At which pressure does the density of MgAl2SnO6 (R32) come to 5.272 g/cm³, within 0.010 g/cm³? Calculations with rigid-ion Morse in LAMMPS 22 Jul 2025 are used to answer this. No runs can be made at settings other than 0, 4, 8 and 12 GPa.

A first run at 0 GPa yields 5.089 g/cm³. The next run uses 4 GPa and gives 5.186 g/cm³. It was chosen because the value so far is too low and pressure raises the density.

Fitting a straight line to the last two results puts the target near 7.5 GPa. The run is made at 8 GPa, the nearest available setting, giving 5.277 g/cm³. This meets the target: at 8 GPa, the result is 5.277 g/cm³, after three runs in total.